This search aims to identify, among 11 crystals that contain tungsten, one whose density of states near the Fermi level equals 0.50 states/eV per atom within 0.02 states/eV per atom. The density of states near the Fermi level of each candidate is computed individually with LAK in VASP. The underlying structures are those obtained from an earlier relaxation with r2SCAN. The mean atomic mass is already known for each candidate and is listed in the following table.

| candidate | mean atomic mass (u) |
|---|---|
| Ag3W5 (C2/m) | 155 |
| Ti2W2SiGe (P4mm) | 94 |
| WMo2Si5Ge (Cm) | 65 |
| WMoS6 (P4mm) | 59 |
| W3Mo2N5 (Cm) | 81 |
| TaPtIrW (Pmm2) | 188 |
| VW2Si6 (Immm) | 65 |
| W2Ge3 (I4/mmm) | 117 |
| TiW2CN2 (Amm2) | 76 |
| Nb2W3 (I4/mmm) | 147 |
| TaNi6W (P-6m2) | 90 |

Among crystals that contain tungsten, earlier results indicate that a higher mean atomic mass mostly goes with a higher density of states near the Fermi level. The search uses this as a guide.

1. Beginning with Ag3W5, the calculation yields a density of states near the Fermi level of 0.64 states/eV per atom.
2. As the value is too high, a candidate with a lower mean atomic mass is selected, namely W2Ge3, with 117 u. Its result is 0.47 states/eV per atom.
3. As the value is too low, a candidate with a higher mean atomic mass is selected, namely Nb2W3, with 147 u. Its result is 0.50 states/eV per atom.

The crystal thus meets the target of 0.50 states/eV per atom, and the search concludes.